We wish to know the biaxial strain in the (10-10) plane at which the in-plane stress of ZnGeO3 (R3c) comes to 5.85 GPa, give or take 0.70 GPa. Calculations with PBE, carried out in GPAW, will settle the question. It should be borne in mind that the computations are limited to -2, -1, +1 and +2 %.

Starting at +1 %, the result is 3.31 GPa. As the current value is too low and more stretching needs more tensile stress, the search moves to +2 %. This gives 6.32 GPa.

The value is now close enough to 5.85 GPa, and no further runs are needed. To hit 5.85 GPa exactly, interpolation between the runs points to a setting of about +1.84 %.